# Dependence of the band gap of Si3N4 (P6_3/m) on shear strain between [11-20] and [1-100]

Calculations with GLLB-SC, performed in GPAW, were used to establish at which shear strain between [11-20] and [1-100] the band gap of Si3N4 (P6_3/m) came to 7.165 eV within a tolerance of 0.009 eV. Before these calculations, the structures were relaxed with PBEsol. Runs were possible only at the following settings: 0, +1.5, +3 and +4.5 %.

Starting at 0 %, the calculation gave a value of 7.252 eV.

Because the opening run sat at an extreme of the range and its result exceeded the target, the search continued from the one side left open. Setting +3 % was tried next and yielded 7.166 eV.

The value was within the tolerance, so the search concluded after two runs.